## Selection among point defects in crystals that contain sulfur by change in volume per atom

We search 10 point defects in crystals that contain sulfur for a change in volume per atom of 5.8 %, allowing a tolerance of 0.1 %. Each candidate is treated individually with the unnamed code at the PBE+D3(BJ) level. Previously calculated values of the distance to the site's neighbours are available for all candidates and are reported in the table that follows.

| candidate | crystal structure | defect | mean distance to neighbours (Å) |
|---|---|---|---|
| W3Se2S4 | Cm | 12.5% Cl | 2.4961 |
| TaWSeS3 | P3m1 | 25% Nb | 2.5120 |
| WMo3SeS7 | P3m1 | Cl-doped, cell of 48 atoms | 2.5086 |
| ZrSeS | C2/m | Br-doped, cell of 36 atoms | 2.8145 |
| W2SeS3 | P3m1 | V-doped, +1% biaxial strain in the (0001) plane, cell of 24 atoms | 2.3674 |
| NbWSeS3 | P3m1 | Cr-doped, cell of 24 atoms | 2.4108 |
| NbSn2Se2S4 | P3m1 | As-doped, cell of 36 atoms | 2.6956 |
| Nb2WMoS8 | Pmm2 | Ga-doped, cell of 48 atoms | 2.4922 |
| NbSbS4 | P-6m2 | I-doped, cell of 24 atoms | 3.2131 |
| W4SeS7 | P3m1 | 14.3% Cl | 2.5779 |

As earlier results for point defects in crystals that contain sulfur show, candidates whose distance to the site's neighbours is larger usually have a change in volume per atom that is larger as well. The search is steered by this trend. The search starts with As-doped NbSn2Se2S4, which gives -0.3 %. The result being too low, the search proceeds to I-doped NbSbS4, whose distance to the site's neighbours of 3.2131 Å is larger. It returns 5.8 %. This crystal is therefore the one sought, and the search ends after two runs.